### Finding the share of Ni replaced by Pd that gives Ni3Sb4 (C2/m) a wanted lattice parameter a

For Ni3Sb4 (C2/m), we look for the share of Ni replaced by Pd that brings the lattice parameter a to 12.2986 Å, within 0.0300 Å. Each setting is calculated with WC, using SIESTA. Only the following settings can be run: 0, 33.3, 66.7 and 100 %.

At 33.3 % the result is 12.6513 Å. That is higher than wanted, but from one run the direction is unclear. A run at 0 % gives 12.2910 Å. The result falls within the tolerance. No further runs are needed.